We search 10 crystals that contain gallium for a band gap of 1.44 eV, within 0.05 eV, calculating one candidate at a time with PBEsol in GPAW 26.7.0. The mean atomic mass is already known for every candidate and is listed below:

| candidate | mean atomic mass (u) |
|---|---|
| Ga2Cu2SeS3 (I4/mmm) | 55 |
| Ga4Ge2SeS (I-4) | 67 |
| Al5GaAg6O12 (P-31m) | 43 |
| Ga2InBi3 (P-3m1) | 147 |
| AlGa3Ag4S8 (C2) | 58 |
| GaInTe2 (P4/mmm) | 110 |
| AlGa5As6 (P3m1) | 69 |
| NbCr2Ga (Ama2) | 67 |
| AgGaS2 (P3m1) | 60 |
| Ga3Pb2S2 (R-3m) | 98 |

To decide which candidate to try, we rely on earlier results for crystals that contain gallium, in which those with a higher mean atomic mass mostly have a smaller band gap. The search starts with AlGa5As6, for which the result is 0.53 eV. The value is too low. A lower mean atomic mass should help, so we take Ga2Cu2SeS3, whose mean atomic mass is 55 u, and obtain 0.00 eV. The result for Ga2Cu2SeS3 does not follow the expected trend and lies further from the target. So the mean atomic mass is not all that counts, and the search goes on. Since the result is below the target, we turn to a crystal with a lower mean atomic mass, namely Al5GaAg6O12 (43 u). It gives 1.43 eV. This is the crystal we were looking for, so the search ends here after three runs.